Matching a prescribed effective hole mass within crystals with the rock-salt structure

Calculations with WC in FLEUR MaX-R8.1, carried out for one candidate at a time, are used to find which of 11 crystals with the rock-salt structure has an effective hole mass of 0.8 mₑ within 0.1 mₑ. A relaxation with PBEsol preceded these calculations and supplied the crystal structures.

Values of band gap for the candidates, obtained in earlier calculations, are collected in the table below.

```
candidate	band gap (eV)
LiH	2.823
TlCl	2.096
LiCl	6.356
NaCl	5.049
SrSe	2.041
KCl	5.218
BaS	2.042
SrO	3.209
AgCl	0.707
MgS	2.772
BaTe	1.462
```

In earlier work on crystals with the rock-salt structure, crystals with a larger band gap were mostly found to have a larger effective hole mass. The search uses this tendency to select candidates.

Calculated first, SrSe has an effective hole mass of 0.4 mₑ. Since the result is too low, LiH is chosen next for its larger band gap (2.823 eV). Its calculation yields 0.4 mₑ. The value lies below the target. The search therefore moves to NaCl, with a larger band gap of 5.049 eV, and obtains 1.3 mₑ. The last two results, taken on a straight line, point to a band gap of about 3.812 eV. The closest remaining crystal, SrO with 3.209 eV, gives 0.8 mₑ. The result matches the target of 0.8 mₑ within the tolerance, so this is the crystal that was looked for.